### How the biaxial strain in the (001) plane sets the strain normal to the plane of LuCo2 (cubic Laves)

Using MACE with MACE-MPA-0, we search for the biaxial strain in the (001) plane at which the strain normal to the plane of LuCo2 (cubic Laves) equals -1.1 % to within 0.2 %. The settings open to us are limited to -1.6, -0.8, +0.8 and +1.6 %, so only these can be considered.

The first run, at -1.6 %, gives 2.3 %. We know that a crystal that is stretched in a plane usually gets thinner across it. With the current value too high, this points to -0.8 % as the next setting, and the run there gives 1.1 %. Fitting a straight line to the last two points, we expect the target at roughly +0.67 %. The closest available choice, +0.8 %, yields -1.1 %. Since this falls within the tolerance, the search ends after three runs.